**Screening crystals of three elements for a target electronic permittivity**

Among 13 crystals of three elements, the one with an electronic permittivity of 7.399, within 0.200, was sought by calculating one candidate after another with r2SCAN in the unnamed code. Before these calculations, all structures were relaxed with PBE. Previous calculations supply the minimum direct gap for all candidates, listed in the table that follows.

```
candidate,structure,minimum direct gap (eV)
LiAgF2,I-42d,1.80
Zr3Ge3N8,R3,1.64
MgZn2O3,P-3m1,2.37
Zr3Si3N8,Imm2,1.64
YGa5N6,P3m1,1.89
KAlF4,I-4m2,7.24
Ga2CdS4,I-4,2.57
Si3Ge3N8,P-6,3.48
MgRh2O4,spinel,1.55
LiAgF2,Pmn2_1,2.10
ScGa2N3,P6_3mc,2.47
ZnRh2O4,spinel,1.33
Ga2CdSe4,I-4,1.80
```

For crystals of three elements, previous results indicate that the electronic permittivity is mostly lower when the minimum direct gap is larger, and the search made use of this.

The first calculation, for Ga2CdSe4, gives an electronic permittivity of 6.635. To raise the value, the search moves to a smaller minimum direct gap and takes ZnRh2O4 (1.33 eV), which gives 7.313. The value is close enough to 7.399 to identify this crystal as the one sought, after two runs.